We ask at which biaxial strain in the (0001) plane the volume per atom of GaHgSn2O6 (R3) reaches 12.410 Å³ within 0.020 Å³, and answer this with PBEsol calculations in VASP 6.6.1. We compute this quantity only at 0, +1, +2 and +3 %.

The search begins at +3 %, which yields 12.762 Å³.

So far the value is too high. The known trend that stretching a crystal usually gives it more volume points toward +2 %, and the run there produces 12.639 Å³.

The straight line through the two most recent points crosses the target at roughly +0.1 %. Running at 0 %, as close as the settings allow, gives 12.409 Å³.

This run satisfies the tolerance and completes the search.

The complete set of runs, in the order we ran them, is as follows.

```
strain (%)	volume per atom (Å³)
3	12.762
2	12.639
0	12.409
```